The target is a defect formation energy of 5.517 eV, within 0.500 eV, among 12 point defects in crystals that contain titanium. The defect formation energy is obtained for one candidate at a time from PBE calculations in the unnamed plane-wave code. The maximum shift of a host atom of each candidate is known from earlier calculations and is listed below.

```
candidate,crystal structure,defect,max. shift of a host atom (Å)
Sr2TiSnO6,I4/m,"Sr vacancy, cell of 29 atoms",0.33
Zr3TiO8,I-42m,"O vacancy (4-fold site), cell of 23 atoms",0.21
TiW2B6,R-3m,"W vacancy, cell of 35 atoms",0.13
TiIr2RuO8,Pmmm,"Ru-on-Ir antisite (site 1 of 2), cell of 24 atoms",0.01
La2Ti2O7,Cmc2_1,"La vacancy (7-fold site), cell of 43 atoms",0.48
TiSi2O6,C2,"O vacancy (site 3 of 3), cell of 35 atoms",0.37
TiNb3C2N2,P-6m2,"C vacancy, cell of 31 atoms",0.08
HfTiPb2O6,P4mm,"O vacancy (next to 1 Hf), cell of 29 atoms",0.55
Ti2HgC2,P4mm,"C interstitial, cell of 41 atoms",0.48
SrTiO3,I4/mcm,"Sr vacancy, cell of 39 atoms",0.23
Zr3TiN4,P4/mmm,"Ti vacancy, +0.75% biaxial strain in the (001) plane, cell of 31 atoms",0.13
BaSrHfTiO6,F-43m,"Hf vacancy, cell of 39 atoms",0.33
```

Earlier results for point defects in crystals that contain titanium show that those with a larger maximum shift of a host atom mostly have a higher defect formation energy. This guides the choice of candidates.

The first crystal calculated is the Ti vacancy in Zr3TiN4, with the result 2.231 eV.

This is too low, so a crystal with a larger maximum shift of a host atom is taken next: the Sr vacancy in SrTiO3, whose maximum shift of a host atom is 0.23 Å. It gives 8.312 eV.

A straight line through the last two results puts the target at a maximum shift of a host atom of about 0.18 Å. Of those left, the O vacancy in Zr3TiO8 comes nearest (0.21 Å), and it gives 5.485 eV.

This identifies the crystal sought, after three runs.